# Searching crystals of space group I4mm for a target formation energy

Among 12 crystals of space group I4mm, which reaches a formation energy of -0.5860 eV/atom to within 0.0900 eV/atom? Calculations with MACE at the MACE-MPA-0 level, one crystal at a time, decide it. The mean nearest-neighbour distance of each candidate is known from earlier calculations and listed below.

| candidate | mean nearest-neighbour distance (Å) |
|---|---|
| Pb5Te2SeS2 | 2.9704 |
| CaRuPbO4 | 2.0991 |
| Sr2ZrTi2SnPb2O12 | 2.1049 |
| HfMoGe | 2.7794 |
| HfNbPb2O6 | 2.1185 |
| HfTiNbN3 | 2.1566 |
| Ba3SrZr2Sn2O12 | 2.2573 |
| GdAl3Au | 2.6401 |
| Ca4SbAs | 3.1136 |
| Ge4PbTe2Se3 | 2.7383 |
| LaLuMgS4 | 2.4819 |
| In4Tl4I3Br4Cl | 3.3100 |

The choice is guided by earlier results for crystals of space group I4mm: where the mean nearest-neighbour distance is larger, the formation energy is mostly higher.

For HfTiNbN3, the first candidate, the result is -1.5164 eV/atom.

Since the value is too low, we pick GdAl3Au with its larger mean nearest-neighbour distance (2.6401 Å) and obtain -0.6007 eV/atom.

That matches -0.5860 eV/atom within tolerance, and this crystal is the one looked for, found after two runs.